Search among 10 crystals of space group P3m1 for a band gap of 1.8 eV, tolerance 0.1 eV. Method: AM05 in ABINIT 10.8.3, one candidate per run. Before these calculations, the structures were relaxed with PBE.

Known mean atomic mass for all candidates:

\begin{tabular}{lr}
\hline
candidate & mean atomic mass (u) \\
\hline
MgZn2O3 & 33.8 \\
NbSiC2 & 36.3 \\
Mg2ZnTe2S & 66.9 \\
TaNbN2 & 75.5 \\
ScAlN2 & 25.0 \\
Mg2TeS & 52.1 \\
GaIn2P3 & 65.4 \\
TiSiC2 & 25.0 \\
ZnPb2Te2S & 127.8 \\
SiC & 20.0 \\
\hline
\end{tabular}

Earlier results on crystals of space group P3m1 are used here. In that group, the band gap is mostly smaller where the mean atomic mass is higher.

First candidate: TiSiC2. Its band gap is 1.0 eV. Too low, so we look for a lower mean atomic mass. SiC has 20.0 u. It gives 1.7 eV. This is the crystal in question, and the search is done.